This search concerns Na3V6N11 (P4bm): which strain along [100] under uniaxial stress gives a mean nearest-neighbour distance of 1.894 Å, within 0.001 Å? Each run is an r2SCAN calculation in the unnamed code. We can only run the calculations at -3, -2, -1 and 0 %.

The first run, at 0 %, gives 1.907 Å.

The current value is too high. From physics, stretching a crystal usually moves its atoms apart. That points us to -1 %, and the run gives 1.903 Å.

A straight line through the last two runs reaches the target at about -3.3 %. The nearest available setting is -3 %, which gives 1.894 Å.

That is within the tolerance, and the search ends after three runs.